To find the biaxial strain in the (001) plane for which the in-plane stress of WMo (Cmmm) is 8.1 GPa (within 0.9 GPa), I ran a series of PBE calculations in Quantum ESPRESSO. Only -2, -1, +1 and +2 % can be used as settings.

Starting at +1 %, I obtain 4.4 GPa.

The value so far is too low. Since more stretching needs more tensile stress, I moved to +2 %, which gave 8.5 GPa. The value is within the tolerance, so the search was complete after two runs.